Goal: a minimum direct gap of 1.1 eV, within 0.2 eV, among 13 crystals that contain magnesium. One candidate per run, calculated with mBJ in VASP 6.6.1. Structure relaxation was done separately, with PBEsol. The mean atomic mass of each candidate is already known:

| candidate | structure | mean atomic mass (u) |
|---|---|---|
| MgTiO3 | R3m | 24 |
| Mg2HgTe3 | P3m1 | 105 |
| MgSiN2 | P3m1 | 20 |
| Mg2HfSnO6 | P4/mmm | 44 |
| Mg2TeS | P3m1 | 52 |
| MgSc2ZrO6 | P2_1/c | 30 |
| MgCd4Se4S | Imm2 | 82 |
| Mg2SiGeN4 | Pc | 26 |
| MgGa2GeN4 | Pmm2 | 37 |
| MgF2 | rutile | 21 |
| Mg2ZrSnO6 | Fm-3m | 35 |
| Mg2HfSiO6 | R3 | 35 |
| MgCd3Se4 | P-43m | 85 |

Earlier results for crystals that contain magnesium indicate that those with a higher mean atomic mass mostly have a smaller minimum direct gap, and the search uses this. Run 1: MgGa2GeN4, giving 2.3 eV. Too high. A candidate with a higher mean atomic mass is next, Mg2TeS (52 u), which gives 2.7 eV. For Mg2TeS, the result moved the wrong way despite its mean atomic mass, so the rule of thumb is not exact. The search goes on. To lower the result, MgCd3Se4 is tried, with a higher mean atomic mass of 85 u. It gives 2.4 eV. Next, with a higher mean atomic mass: Mg2HgTe3 (105 u), giving 1.2 eV. This is the crystal being looked for. The search ends after four runs.